A target volume per atom of 14.012 Å³, with a tolerance of 0.040 Å³, is set for YAl8Fe4 (I4/mmm). The required biaxial strain in the (001) plane is located by calculations with PBEsol in VASP. The available settings are limited to -1.6, -0.8, 0, +0.8 and +1.6 %.

The first run, at +1.6 %, gives 14.565 Å³.

Because stretching a crystal usually gives it more volume, and the value so far is too high, the search was moved to +0.8 %. A value of 14.378 Å³ was found.

The last two runs, joined by a straight line, point to about -0.77 %. The nearest setting that can be used is -0.8 %, where 14.014 Å³ is found.

With this, 14.012 Å³ is reached within the tolerance, and no further setting is tried.